Target: a density of 7.360 g/cm³ (tolerance 0.030 g/cm³) for Sb (Pm-3m), to be reached by adjusting the pressure. Method PBEsol, code VASP 6.6.1. The available settings are 0, 1.5, 3, 4.5 and 6 GPa, and runs at any other setting are not possible.

A first calculation at 1.5 GPa yields 7.178 g/cm³.

The result so far is too low, and pressure raises the density. This points to 4.5 GPa. Result: 7.498 g/cm³.

A straight line through the last two runs reaches the target at about 3.2 GPa. The nearest available setting is 3 GPa, which gives 7.343 g/cm³.

That meets the target of 7.360 g/cm³. Search complete.